This search determines the pressure that brings the band gap of ZrTiO4 (I4_1md) to 3.94 eV (tolerance 0.01 eV). Each run is an HSE06 calculation in VASP. Before the property calculations, each structure was relaxed with PBEsol. Runs are available only at 0, 3, 6, 9 and 12 GPa.

The first run, at 6 GPa, gives 3.99 eV.

This is too high, and one run does not show which way to go, so a second run is made at 3 GPa. It gives 3.96 eV.

The last two results, joined by a straight line, point to about 1.0 GPa. We run the nearest available setting, 0 GPa, and obtain 3.93 eV.

Result: 0 GPa, with 3.93 eV, meets the target of 3.94 eV.